## Tuning the band gap of SrS (rock salt) by shear strain between [001] and [110]

Target: a band gap of 2.43 eV for SrS (rock salt), within 0.01 eV. Variable: shear strain between [001] and [110]. Method: PBE+D3 in VASP 6.6.1. The calculations can be done at 0, +1.5, +3 and +4.5 % and at no other setting.

The search begins at 0 %, with a result of 2.46 eV.

A value that is too high at an end setting leaves one direction open. The search takes that direction. +1.5 % gives 2.43 eV. That meets the tolerance, and the search stops after two runs.